**Screening crystals with the hcp structure for a set value of maximum zone-centre phonon frequency without LO shift**

Which of 12 crystals with the hcp structure has a maximum zone-centre phonon frequency without LO shift of 209.5 cm⁻¹, within 6.0 cm⁻¹? We calculate the maximum zone-centre phonon frequency without LO shift for one candidate at a time, with PBE in VASP 6.6.1.

For each candidate, the bulk modulus from earlier calculations is listed below.

| candidate | bulk modulus (GPa) |
|---|---|
| Os | 407.7 |
| Ru | 315.0 |
| Ni | 195.9 |
| Au | 137.2 |
| Tl | 26.1 |
| Pd | 166.4 |
| Co | 214.8 |
| Sc | 54.3 |
| Ir | 346.9 |
| Ti | 112.0 |
| Hf | 108.3 |
| In | 34.2 |

In earlier results for crystals with the hcp structure, the maximum zone-centre phonon frequency without LO shift is mostly higher where the bulk modulus is higher. This is used to pick candidates. We start with Ir. Its maximum zone-centre phonon frequency without LO shift comes out as 194.6 cm⁻¹. The result is below the target, so the next candidate has a higher bulk modulus. Os, at 407.7 GPa, gives 211.3 cm⁻¹. This crystal fits the target within tolerance, so the search stops here.